## Screening crystals that contain oxygen for a set band gap

Candidate by candidate, SCAN calculations in VASP test 13 crystals that contain oxygen for a band gap within 0.200 eV of 3.149 eV. All calculations start from crystal structures that r2SCAN has already relaxed. The search can draw on the mean atomic mass, known for all candidates and listed below.

| candidate | structure | mean atomic mass (u) |
|---|---|---|
| Hf2N2O | C2/m | 80 |
| CaSO4 | Cmcm | 23 |
| NaIO4 | I4_1/a | 36 |
| Y2Si2O7 | C2/m | 31 |
| ScH3C3O6 | R3m | 14 |
| TiSi2O6 | C222 | 22 |
| LaTiSnO6 | I-4 | 45 |
| Ag4OF | P2/m | 78 |
| BaCaRu2O6 | I-42m | 48 |
| SiGeO4 | P-3m1 | 27 |
| Sr4Nb2O9 | P-3m1 | 45 |
| SnSiO4 | Pnc2 | 35 |
| MgTi2O5 | Cmcm | 25 |

Among crystals that contain oxygen, a higher mean atomic mass mostly goes with a smaller band gap, according to earlier results. The search uses this to pick its next candidate.

First up is LaTiSnO6, yielding 0.000 eV.

Too low. We turn to ScH3C3O6, whose mean atomic mass is lower at 14 u, and obtain 4.063 eV.

A linear estimate from the last two results points to a mean atomic mass near 21 u. The closest candidate left is TiSi2O6, at 22 u, which yields 4.686 eV.

Against expectation, TiSi2O6 takes the result further from the target. The mean atomic mass clearly does not settle everything, and the search goes on. Since the value lies above the target, we choose NaIO4 for its higher mean atomic mass, 36 u. Its result is 2.445 eV.

A linear estimate places the target at a mean atomic mass of about 32 u. The candidate nearest to that is Y2Si2O7, at 31 u, and it gives 5.362 eV.

A straight line through the last two results puts the target at a mean atomic mass of about 35 u. Of the remaining candidates, SnSiO4 comes nearest with 35 u, and it gives 3.213 eV.

This crystal fits the target, and the search finishes after six runs.